MgPbO2 (single layer): finding the biaxial strain in its plane that gives a target minimum direct gap

Using GLLB-SC in GPAW 26.7.0, we searched for the biaxial strain in its plane at which MgPbO2 (single layer) has a minimum direct gap of 3.74 eV, within 0.03 eV. Structural relaxation had been done with PBEsol before these calculations. Only 0, +1, +2 and +4 % are available as settings for the runs.

A first calculation at +1 % yields 4.13 eV.

Too high. The next run, at +2 %, shows which way to go: it gives 4.00 eV.

The linear estimate is +4.0 %. The nearest setting we can use is +4 %. It gives 3.76 eV.

The result is close enough to 3.74 eV, so no further runs were needed.